## Search for a given shear modulus among crystals of space group P-43m

Among 12 crystals of space group P-43m, one with a shear modulus of 29.47 GPa, within 3.00 GPa, was sought. Candidates were calculated one after another with PBEsol, using VASP. Values of volume per atom from earlier calculations were available for all candidates and are given below.

```
candidate    volume per atom (Å³)
Zr3TiNi4Sn4                 18.23
Li3TaS4                     27.28
Sc3GaN4                     13.52
Cu3AgI4                     27.94
LiGaF4                      12.57
Na3AsS4                     39.76
Li4Mg4AsP3                  18.13
Nb4Fe4Sb3As                 16.50
Be3HgTe4                    24.98
Cd3HgSe4                    28.42
MnBe3Se4                    18.66
In4SbP3                     27.57
```

The search was guided by a trend seen earlier for crystals of space group P-43m: where the volume per atom was larger, the shear modulus was mostly lower. The first candidate was Na3AsS4, whose shear modulus came out as 3.04 GPa. The result was too low, so a crystal with a smaller volume per atom was taken next: Cd3HgSe4, whose volume per atom is 28.42 Å³. It gave 15.08 GPa. The straight line through the last two points reached the target at a volume per atom near 14.87 Å³. The next candidate was therefore Sc3GaN4, whose volume per atom is 13.52 Å³. It gave 45.61 GPa. A straight line through the last two results put the target at a volume per atom of about 21.40 Å³. Of the remaining candidates, MnBe3Se4 came nearest, at 18.66 Å³, and it gave 33.05 GPa. Too high. The search moved to a larger volume per atom and chose Be3HgTe4, at 24.98 Å³, which gave 28.29 GPa. The crystal therefore met the requirement, and the search stopped here.